### Crystals that contain tellurium screened for a prescribed band gap

From a set of 10 crystals that contain tellurium, a crystal with a band gap of 2.50 eV, allowing a deviation of 0.06 eV, is to be found. Each candidate is calculated individually in the unnamed plane-wave code at the r2SCAN level.

Earlier calculations provide the formation energy for each candidate. These values are collected below.

| candidate | formation energy (eV/atom) |
|---|---|
| Zr2TeSO2 (P2_1) | -2.465 |
| KInTe2 (I4/mcm) | -0.893 |
| Cd2Pb3Te3Se2 (Cm) | -0.467 |
| GaBiTeO6 (P312) | -1.487 |
| Al3AgAsPTe2 (I2_12_12_1) | -0.518 |
| Mg2ZnHgTe2S2 (Fmm2) | -0.879 |
| Zr6TeSe5 (P-62m) | -1.353 |
| BaTe2O6 (Cmcm) | -1.681 |
| MgZnAlCuTe4 (I-4) | -0.604 |
| AlAgSiTe3Se (P1) | -0.372 |

In earlier results for crystals that contain tellurium, the band gap is mostly smaller when the formation energy is higher. The selection of candidates is based on this.

The calculation of AlAgSiTe3Se is carried out first and gives 1.73 eV. This result is below the target, so a crystal with a lower formation energy is taken next: KInTe2, whose formation energy is -0.893 eV/atom. It gives 1.36 eV. The calculation of KInTe2 does not follow the rule of thumb, as the result moved away from the target. Other factors besides the formation energy are thus involved, and the search continues. A lower formation energy is sought in the next candidate because the last result lies below the target. This leads to BaTe2O6, with -1.681 eV/atom, which gives 2.52 eV. The search ends here, since this crystal reaches the target of 2.50 eV within the tolerance after three runs.